Target mean nearest-neighbour distance of Al5AsP4 (Imm2): scan in strain along [100] under uniaxial stress

At which strain along [100] under uniaxial stress does Al5AsP4 (Imm2) reach a mean nearest-neighbour distance of 2.3777 Å, within 0.0007 Å? This is determined by calculations with WC in SIESTA 5.4.2. No runs are provided outside the set -3, -2, -1 and 0 %.

The search starts at 0 %, which gives 2.3854 Å. The current value is too high. Since stretching a crystal usually moves its atoms apart, the next setting is −2 %, which gives 2.3780 Å. With 2.3780 Å at −2 %, the target of 2.3777 Å is met after two runs.